## Dependence of the density of WMo3Te8 (Pmm2) on biaxial strain in the (010) plane

Calculations with rev-vdW-DF2 in Quantum ESPRESSO are used to find the biaxial strain in the (010) plane at which WMo3Te8 (Pmm2) attains a density of 8.288 g/cm³, to within 0.020 g/cm³. Runs can be carried out at -2, -1, 0, +1 and +2 %, and at no other setting.

At 0 %, the initial run gives 8.041 g/cm³. Physical reasoning fixes the next step. The present value is too low, and stretching a crystal usually lowers its density, so the search continues with -1 %, giving 8.157 g/cm³. A straight line through the last two runs reaches the target at about -2.1 %. The nearest available setting is -2 %, which gives 8.281 g/cm³. With 8.281 g/cm³ at -2 %, the target of 8.288 g/cm³ is reached after three runs.